## Finding the pressure that gives Li2S (antifluorite) a chosen longitudinal speed of sound

Using PBEsol in VASP, I searched for the pressure at which Li2S (antifluorite) has a longitudinal speed of sound of 8.81 km/s, with a tolerance of 0.08 km/s. Only a fixed set of settings was available for the calculations, namely 0, 5, 10, 15 and 20 GPa, so the answer has to be one of these.

At 0 GPa, the first calculation gives 7.20 km/s. The first run used the setting at one end of the available range, and the value it gave was too low. This meant that only the settings on one side of it were left to try, so the next run used 10 GPa, which gave 8.20 km/s. A straight line through the last two runs reaches the target at about 16.1 GPa. The nearest available setting is 15 GPa, which gives 8.53 km/s. A linear estimate from the last two runs puts the target at roughly 19.2 GPa, so the next run was at 20 GPa, the closest setting available. It gives 8.85 km/s. As this falls within the tolerance, no further runs were needed.